## Search of crystals that contain hafnium for a specified value of band gap

The aim is to identify which of 8 crystals that contain hafnium has a band gap of 4.748 eV, within 0.100 eV. The band gap is calculated for one candidate at a time, using PBE0@PBE in GPAW. The geometries were taken from an earlier relaxation carried out with PBE. Each candidate is listed below together with its mean atomic mass, which is already known.

```
candidate           mean atomic mass (u)
Zr3HfS8 (P-4m2)                    59.05
Sr2HfO4 (Pbam)                     59.68
HfSnSe4 (I-4)                     102.18
Sr2HfSnO6 (I4/m)                   56.84
HfSnO4 (I4_1/amd)                  60.20
Zr2HfGeSe8 (P-42m)                 88.78
ZrHfO4 (R-3m)                      55.62
HfSnO4 (P2_1/m)                    60.20
```

Earlier results for crystals that contain hafnium show that those with a higher mean atomic mass mostly have a smaller band gap. This relation is used to guide the choice of candidates.

The search begins with Sr2HfSnO6. Its band gap is calculated to be 6.314 eV.

This is too high, so a crystal with a higher mean atomic mass is chosen next: HfSnO4 (I4_1/amd), with a mean atomic mass of 60.20 u. It gives 4.814 eV.

This is the crystal that was sought, and the search concludes here.